Adjusting the biaxial strain in the (0001) plane to set the band gap of MgZnO2 (R-3m)

To determine at which biaxial strain in the (0001) plane the band gap of MgZnO2 (R-3m) comes to 2.536 eV (within 0.020 eV), we performed a series of PBE calculations with FLEUR MaX-R8.1. Prior to these calculations, all structures were relaxed with PBEsol. Runs can be carried out only at -2.4, -1.2, 0, +1.2 and +2.4 %, with no intermediate settings.

At 0 %, the initial run returns 2.662 eV. Being too high, this value called for a second run to establish the direction, and at +1.2 % we find 2.576 eV. Moving in the same direction to +2.4 %, since the last step had not gone far enough, we find 2.470 eV. Neither +1.2 % nor +2.4 %, which are adjacent among the available settings, brings the result within the tolerance, even though the target of 2.536 eV lies between their results. The closest is +1.2 %, with 2.576 eV. On a straight line between the two results, the target would be reached at about +1.7 %.